**Tuning the lattice parameter c of Fe3NiB4 (Pm) by share of B replaced by C**

Goal: the share of B replaced by C at which the lattice parameter c of Fe3NiB4 (Pm) reaches 5.3192 Å, within 0.0010 Å. Calculations use PBEsol in VASP. Calculations can be done for 0, 6.25, 12.5 and 25 % and for no other settings.

The first run is at 6.25 %. It gives 5.3171 Å.

This is too low. One run does not show which way to go, so a second run is made at 0 %. It gives 5.2948 Å.

The change was in the wrong direction. A run at 12.5 %, on the other side, gives 5.3226 Å.

The search ends without a match. Settings 6.25 % and 12.5 % bracket the target of 5.3192 Å. Neither is close enough. 6.25 % comes closest, with 5.3171 Å. Interpolating between the two gives about 8.6 %.